This section looks for a density of 5.392 g/cm³, within 0.300 g/cm³, among 11 crystals of space group P-3m1. We compute the density of each candidate separately, with PBEsol in VASP.

For all candidates, the mean atomic mass is known in advance. It is given below.

```json
[
  {"candidate": "Sr2Sb3P", "mean atomic mass (u)": 95.2},
  {"candidate": "TiAg2S3", "mean atomic mass (u)": 60.0},
  {"candidate": "Sr2H3I", "mean atomic mass (u)": 50.9},
  {"candidate": "CaMn2P2", "mean atomic mass (u)": 42.4},
  {"candidate": "K2LiBr3", "mean atomic mass (u)": 54.1},
  {"candidate": "Mg2H2O3", "mean atomic mass (u)": 14.1},
  {"candidate": "Pt", "mean atomic mass (u)": 195.1},
  {"candidate": "ZnCd2Te3", "mean atomic mass (u)": 112.2},
  {"candidate": "Ni", "mean atomic mass (u)": 58.7},
  {"candidate": "Li2AuI3", "mean atomic mass (u)": 98.6},
  {"candidate": "Ge2Sb2Te5", "mean atomic mass (u)": 114.1}
]
```

Earlier work on crystals of space group P-3m1 shows a trend. A higher mean atomic mass mostly comes with a higher density. The next candidate is chosen with this in mind. The first candidate is Ge2Sb2Te5. Its density comes out at 6.542 g/cm³. This is too high. So a crystal with a lower mean atomic mass is next: Sr2Sb3P, with a mean atomic mass of 95.2 u. It gives 5.499 g/cm³. This is the crystal that was sought.